The aim is to find a crystal among 14 point defects in crystals that contain antimony whose change in volume per atom is −0.800 %, accurate to 0.100 %. Candidates are run one at a time with PBE+D3(BJ) in VASP.

We already have the distances to the site's neighbours of all the candidates from earlier work:

\begin{tabular}{lrrr}
\hline
candidate & crystal structure & defect & mean distance to neighbours (Å) \\
\hline
Sb2Se3 & R-3m & I-doped, cell of 35 atoms & 3.20 \\
In3SbSe4S2 & Cm & 8.33\% As & 2.72 \\
BiSb3Te6 & Cm & Sc-doped, cell of 30 atoms & 2.95 \\
InSbTe2Se & R3m & 14.3\% Bi & 2.97 \\
Bi2Sb2Te3Se3 & R3m & Pb-doped, cell of 30 atoms & 3.04 \\
Sc2BiSbTe2Se4 & P1 & S-doped, cell of 30 atoms & 2.67 \\
BiSb3Te3S3 & R3m & 16.7\% P & 2.68 \\
SnBi2Sb2Te7 & P-3m1 & 16.7\% Si & 2.92 \\
BiSb3Te3Se3 & Cm & As-doped, cell of 30 atoms & 2.95 \\
VSbSe4 & P-6m2 & 6.25\% Cl & 2.89 \\
Sb4Te5Se & P2/m & As-doped, cell of 40 atoms & 2.94 \\
BiSb2Te3 & P3m1 & Se-doped, cell of 36 atoms & 2.84 \\
Sb2Te3 & R-3m & 4.76\% As & 2.96 \\
BiSb3Te4Se2 & R3m & 16.7\% Mg & 2.90 \\
\hline
\end{tabular}

Among point defects in crystals that contain antimony, a larger distance to the site's neighbours has mostly gone with a larger change in volume per atom in earlier results. We use this to choose the next candidate.

1. For InSbTe2Se with 14.3% Bi, the first candidate, the calculated change in volume per atom is 0.793 %.
2. Too high, then, so we look for a smaller distance to the site's neighbours and pick Se-doped BiSb2Te3 (2.84 Å). The result is −0.787 %.

The result meets the target of −0.800 %, so this is the crystal we wanted.